**Finding the strain along [100] under uniaxial stress that gives CdGeP2 (I-42d) the wanted band gap**

This page tracks a search: what strain along [100] under uniaxial stress brings the band gap of CdGeP2 (I-42d) to 0.819 eV, to within 0.004 eV? The calculations use PBEsol in GPAW. The workflow accepts only -1.5, -0.75, 0, +0.75 and +1.5 % as settings, so the answer has to come from this list.

At +1.5 %, the first calculation yields 0.756 eV.
We begin at the edge of the range and get a value that is too low. This leaves one direction open, so we continue with 0 % and obtain 0.802 eV.
A straight line through the last two runs reaches the target at about −0.55 %. The nearest available setting is −0.75 %, which gives 0.822 eV.
That is within the tolerance, so no further runs are needed.